# Thickness of a film with (10-10) faces and the mean nearest-neighbour distance of SiC (NiAs type)

At which thickness of a film with (10-10) faces does the mean nearest-neighbour distance of SiC (NiAs type) reach 1.972 Å, within 0.001 Å? Calculations with PBEsol in GPAW answer this. Only the settings 4.9, 7.4, 9.9 and 12.4 Å are available for runs.

We start at 9.9 Å. The result is 1.994 Å. The value is too high. A single run gives no direction, so we try 4.9 Å. The result is 1.972 Å. This is within the tolerance, and the search ends.